### Search among crystals that contain tantalum for a set formation energy

Target: a formation energy of -2.9935 eV/atom, within 0.1000 eV/atom, for one of 11 crystals that contain tantalum. Calculations are done one at a time with PBE in VASP.

Each candidate already has a calculated mean nearest-neighbour distance. These are:

| candidate | mean nearest-neighbour distance (Å) |
|---|---|
| SrYTaZnO6 (F-43m) | 2.149 |
| Ta2AsP (Cm) | 2.555 |
| TaSi3Ge2C2 (P3m1) | 2.146 |
| K2TaNbO6 (R3m) | 2.099 |
| NaLiTaO2 (P3m1) | 2.128 |
| LuTa2AlSe8 (Cm) | 2.462 |
| Li2TaNbO6 (R-3) | 1.998 |
| KLaTaBiO6 (P4mm) | 2.185 |
| TaMo3As4 (P-6m2) | 2.576 |
| Ta3Au (Pm-3n) | 2.697 |
| Hf2TaVO8 (P2/m) | 2.006 |

Guide for the choice: in earlier results for crystals that contain tantalum, mean nearest-neighbour distance and formation energy mostly rise together. Beginning with KLaTaBiO6 gives -2.4512 eV/atom. To bring the value down, K2TaNbO6 is chosen (mean nearest-neighbour distance 2.099 Å, smaller). Result: -2.6152 eV/atom. The result is above target. Next comes Hf2TaVO8, whose mean nearest-neighbour distance is smaller at 2.006 Å, and it gives -3.0196 eV/atom. This crystal fits the target, and the search ends after three runs.